At which thickness of a film with (010) faces does the mean nearest-neighbour distance of Nb4CN (P2_1/m) reach 2.091 Å, to within 0.002 Å? Calculations with PET-OMAD-S in UPET 0.3.1 answer the question. The available runs cover 4.7, 6.2, 7.8 and 9.3 Å and nothing in between.

A first run at 4.7 Å returns 2.063 Å.

The search began at one boundary of the settings, where the value proved too low. Moving to the only side left, it tries 6.2 Å and finds 2.083 Å.

Since the last step helped but fell short, the next run is at 7.8 Å, further in the same direction. It returns 2.090 Å.

This result falls inside the tolerance, and the search stops here.